At what thickness of a film with (10-10) faces does CuSn (NiAs type) attain a mean nearest-neighbour distance of 2.538 Å, to within 0.001 Å? Calculations with LDA in VASP 6.6.1 are used to answer this. Calculations are available only at the following settings: 3.5, 7.1, 10.6 and 14.1 Å.

At 3.5 Å, the initial calculation yields 2.507 Å. The initial calculation was made at an extreme setting and produced a value below the target. This leaves only settings on one side, and the search proceeds to 7.1 Å, for which the result is 2.510 Å. Although the change was in the right direction, the target was not reached. Continuing to 10.6 Å yields 2.538 Å. This agrees with the target of 2.538 Å within the tolerance, and the search ends after three runs.